Strain along [100] under uniaxial stress required for a given band gap of TiGeO4 (Pmmm)

The aim is to find the strain along [100] under uniaxial stress at which TiGeO4 (Pmmm) has a band gap of 1.25 eV, within 0.01 eV. The band gap is calculated with PW91 in Quantum ESPRESSO. Structural relaxation was done in advance, with PBE. The settings at which a run can be performed are -2, -1, 0, +1 and +2 %, and no intermediate values are available.

Starting point: 0 %, with a result of 1.32 eV. This is above the target. One run does not show which direction lowers the value, so a second run is made at +1 %. It gives 1.25 eV. With this result inside the tolerance of the target, the search is complete.